Calculations in UPET with PET-OMAD-S give the shear modulus of one candidate at a time. The search covers 11 crystals of space group P4/mmm that contain carbon. The target is 66.9 GPa, within 2.0 GPa. The mean nearest-neighbour distance of every candidate is known from earlier calculations. Here they are.

```
candidate  mean nearest-neighbour distance (Å)
TiNbC2                                   2.185
ZrMoCN                                   2.204
TiVCN                                    2.066
HfTaCN                                   2.229
TiNbCN                                   2.170
TaNbC2                                   2.223
Y6GaPbC2                                 2.608
HfAlC2                                   2.218
ZrNbCN                                   2.237
ZrSiCN                                   2.167
NbVC2                                    2.152
```

We can use a trend here. Earlier results for crystals of space group P4/mmm that contain carbon show that the shear modulus is mostly lower where the mean nearest-neighbour distance is larger. This points to the next candidate. For ZrSiCN, the first candidate, the calculation gives 138.0 GPa. That is too high. So a crystal with a larger mean nearest-neighbour distance comes next: Y6GaPbC2, whose mean nearest-neighbour distance is 2.608 Å. It gives 66.3 GPa. It meets the tolerance. This crystal is the answer, found after two runs.